For MnNiRhSn (F-43m) I look for the biaxial strain in the (111) plane that brings the density to 9.28 g/cm³, give or take 0.02 g/cm³, using PET-OMat-S in UPET 0.3.1. Runs are possible at 0, +1, +2 and +3 % only, so I have to work with those points.

At +2 % the first run gives 9.15 g/cm³. The value so far is too low. Since stretching a crystal usually lowers its density, I moved to 0 %, which gives 9.40 g/cm³.

A straight line through the last two runs reaches the target at about +1.0 %. The nearest available setting is +1 %, which gives 9.28 g/cm³. That is inside the tolerance, and I need no further runs.